Locating a prescribed density within crystals of space group P4/nmm

The aim is to find, among 8 crystals of space group P4/nmm, one with a density of 6.7 g/cm³, within 0.3 g/cm³. Candidates are calculated one after the other with PBE in SIESTA 5.4.2.

Known beforehand for all candidates is the mean atomic mass, given here:

| candidate | mean atomic mass (u) |
|---|---|
| TaMoN | 96.97 |
| NiWGe | 105.05 |
| NiPtAs | 109.56 |
| TiAg | 77.87 |
| AgMo | 101.91 |
| TaMo | 138.45 |
| NaZnP | 39.78 |
| HfSiS | 79.55 |

The search is guided by earlier results for crystals of space group P4/nmm, in which a higher mean atomic mass mostly came with a higher density.

For HfSiS, the first candidate, the density is 7.9 g/cm³. The result exceeds the target. Next comes TiAg, whose mean atomic mass is lower at 77.87 u. Result: 7.3 g/cm³. Since the value is above the target, the search moves to a lower mean atomic mass. NaZnP, at 39.78 u, yields 3.5 g/cm³. No match was found in this search. Based on the computed values and the rule used to pick candidates, the crystal sought should have its mean atomic mass between 39.78 u and 77.87 u. The untried candidates all lie outside this range. TiAg came closest, with 7.3 g/cm³.